The question addressed is at which strain along [1-100] under uniaxial stress the mean nearest-neighbour distance of BN (P6_3/mmc) reaches 1.454 Å, within 0.001 Å. This is answered by rev-vdW-DF2 calculations in VASP 6.6.1. The runs are limited to -1.5, 0, +1.5 and +3 %, and no other settings can be calculated.

A first run was made at 0 %, giving 1.449 Å. The value obtained so far is too low. Since stretching a crystal usually moves its atoms apart, the next run is made with +3 %, which gives 1.458 Å. According to a straight line through the last two points, the target lies at about +1.7 %. A run at the nearest setting, +1.5 %, yielded 1.454 Å. This agrees with the target of 1.454 Å within the tolerance. The search is therefore completed, after three runs.